The aim here is to find the biaxial strain in the (0001) plane at which AlBN2 (R3m) has a volume per atom of 8.60 Å³, within 0.03 Å³, using TPSS calculations in VASP. The workflow supports runs at the following settings only: -2, -1, 0, +1 and +2 %.

The first run, at 0 %, gives 8.30 Å³. Because stretching a crystal usually gives it more volume and the current value is too low, the workflow selects +1 % as the next setting. It returns 8.44 Å³. Drawing a straight line through the two most recent points suggests about +2.1 %. The closest setting that can be used is +2 %, yielding 8.58 Å³. This meets the target of 8.60 Å³ within the tolerance, which concludes the search.